This search looked for a minimum direct gap of 1.101 eV, within 0.100 eV, among 9 crystals of three elements. The minimum direct gap was computed candidate by candidate with PBE in FLEUR. The candidates and their known mean atomic masses are listed below.

<table>
<tr><th>candidate</th><th>mean atomic mass (u)</th></tr>
<tr><td>HgPbSe2 (P3m1)</td><td>141</td></tr>
<tr><td>RbScO2 (P6_3/mmc)</td><td>41</td></tr>
<tr><td>CsPbF3 (cubic perovskite)</td><td>79</td></tr>
<tr><td>TlGeI3 (P2_1/m)</td><td>132</td></tr>
<tr><td>LiSbO2 (Pmma)</td><td>40</td></tr>
<tr><td>SiGeO4 (P6_3)</td><td>27</td></tr>
<tr><td>B2PN (R3m)</td><td>17</td></tr>
<tr><td>Cu3BrCl2 (Immm)</td><td>57</td></tr>
<tr><td>BaSrF4 (P4/mmm)</td><td>50</td></tr>
</table>

Earlier data on crystals of three elements linked a higher mean atomic mass with a smaller minimum direct gap in most cases. This relation, limited to crystals of three elements, directed the search.

1. Candidate 1, RbScO2, gave a minimum direct gap of 3.884 eV.
2. Since the value exceeded the target, CsPbF3 was chosen for its higher mean atomic mass of 79 u. Its result was 2.950 eV.
3. The result lay above the target. The next candidate, TlGeI3, had a higher mean atomic mass (132 u) and gave 2.044 eV.
4. Above target, so the search moved to a higher mean atomic mass: HgPbSe2 (141 u) gave 0.519 eV.

After four runs, no crystal was found. The results and the search rule placed the mean atomic mass of the wanted crystal between 132 u and 141 u, and none of the remaining candidates lay in that interval. The nearest value came from HgPbSe2, with 0.519 eV.